## Screening tin-doped crystals for a given maximum gap near the Fermi level

Here we search 9 tin-doped crystals for a maximum gap near the Fermi level of 0.369 eV, allowing 0.030 eV. The calculations use PBE in CP2K 2026.2 and treat one candidate at a time. Earlier calculations provide the distance to the site's neighbours of every candidate, which we collect here.

```
candidate,crystal structure,defect,mean distance to neighbours (Å)
ZrHfSi2S2,P4mm,"Sn-doped, cell of 24 atoms",2.8699
PbS,rock salt,"Sn-doped, cell of 32 atoms",2.9707
Al5GaAs6,Pmm2,"Sn-doped, cell of 24 atoms",2.6435
Mg2Ge,antifluorite,"Sn-doped, cell of 48 atoms",2.8999
K2NbSbO6,Fm-3m,"Sn-doped, cell of 40 atoms",2.0760
Al2InAsP2,Imm2,"Sn-doped, cell of 30 atoms",2.6797
Al3SbAs2,I-4m2,"Sn-doped, cell of 30 atoms",2.6444
SiO2,P4_2/mnm,"Sn-doped, cell of 48 atoms",1.9960
Al2InP3,Cmc2_1,"Sn-doped, cell of 36 atoms",2.6449
```

The choice is guided by what earlier results show for tin-doped crystals. Within this group, a larger distance to the site's neighbours mostly comes with a smaller maximum gap near the Fermi level. Our starting candidate is Sn-doped K2NbSbO6. Its maximum gap near the Fermi level turns out to be 0.697 eV. This is too high, so we turn to a crystal with a larger distance to the site's neighbours: Sn-doped Al5GaAs6, whose distance to the site's neighbours is 2.6435 Å. It gives 0.469 eV. A linear estimate gives a distance to the site's neighbours of about 2.8924 Å. Among the remaining candidates, Sn-doped Mg2Ge comes closest at 2.8999 Å. It gives 0.357 eV. With this, the target of 0.369 eV is met, and the search among the crystals ends.